To find the biaxial strain in the (001) plane for which the Fermi velocity of CuSnO2 (P4mm) is 3.829 ×10⁵ m/s (within 0.090 ×10⁵ m/s), I ran a series of LDA calculations in VASP. All calculations used structures that had previously been relaxed with PBE+D3(BJ). Only -3.6, -2.4, -1.2 and 0 % can be used as settings.

Starting at 0 %, I obtain 3.191 ×10⁵ m/s. The value from the first run, taken at an end of the range, was too low. The settings left to try all lie on the same side of it. Of these, -1.2 % is next, with a result of 3.786 ×10⁵ m/s. This is within the tolerance of the target, so I stopped the search here.